## Matching a set transverse speed of sound within crystals that contain iron

We look among 10 crystals that contain iron for one whose transverse speed of sound is 3.02 km/s, to within 0.05 km/s. Each candidate is calculated separately with MACE-MPA-0 in MACE 0.3.16.

For every candidate, the mean nearest-neighbour distance is available from earlier calculations. They are listed below.

```
candidate            mean nearest-neighbour distance (Å)
Hf2FePt3 (R-3m)                                   2.6943
FeCoPd (P3m1)                                     2.5124
Fe2Ni5 (C2/m)                                     2.4904
FeAuPd6 (P4/mmm)                                  2.7449
Mn2Fe3Co3 (Pmma)                                  2.4415
Nb2MnFe (P4/mmm)                                  2.6517
Mn2FeCo3Ni6 (Pmm2)                                2.4971
La4MnFe3Si4 (P-4m2)                               2.5742
Fe3Co2 (I4/mmm)                                   2.4707
FeSiPb (Ima2)                                     2.6085
```

For crystals that contain iron, earlier results point one way: a larger mean nearest-neighbour distance mostly comes with a lower transverse speed of sound. The choice of candidate follows this.

Starting with Hf2FePt3, we get a transverse speed of sound of 2.30 km/s. Too low. So next a crystal with a smaller mean nearest-neighbour distance: La4MnFe3Si4, whose mean nearest-neighbour distance is 2.5742 Å. It gives 2.11 km/s. La4MnFe3Si4 moves us away from the target instead of toward it. The mean nearest-neighbour distance alone does not settle it. We go on searching. Since that is too low, we pick a crystal with a smaller mean nearest-neighbour distance, namely Mn2Fe3Co3 at 2.4415 Å. It gives 2.99 km/s. That fits, so the search stops with this crystal after three runs.